Selecting from crystals that contain lithium by mean nearest-neighbour distance

Among 12 crystals that contain lithium, we seek one whose mean nearest-neighbour distance is 2.72 Å, to within 0.03 Å. Runs in SevenNet with SevenNet-l3i5+D3(BJ) give the mean nearest-neighbour distance candidate by candidate.

For every candidate, the mean atomic mass is known in advance:

```
candidate,mean atomic mass (u)
LiBiO2 (R-3m),62.0
NaLiTa2S6 (R32),58.4
Li2TaNbO6 (C2),38.4
Li2CdGeSe4 (I-42m),64.4
LiScSe2 (I4_1/amd),52.5
Li3Bi (I4/mmm),57.4
BaLiTeF (P4/nmm),72.7
NaLi5CdBr8 (Immm),54.0
Li8HfO6 (R-3),22.0
Li2BiF5 (I4/m),39.7
Li2TaNbO6 (P4mm),38.4
Li2SiF6 (P321),17.3
```

Among crystals that contain lithium, earlier results show that a higher mean atomic mass mostly goes with a larger mean nearest-neighbour distance. This guides the choice.

The first calculation treats NaLiTa2S6 and yields 2.43 Å. The result falls short of the target. We move to a higher mean atomic mass and pick BaLiTeF (72.7 u), which gives 2.72 Å. The result matches the target of 2.72 Å within the tolerance. This is the crystal the search looks for.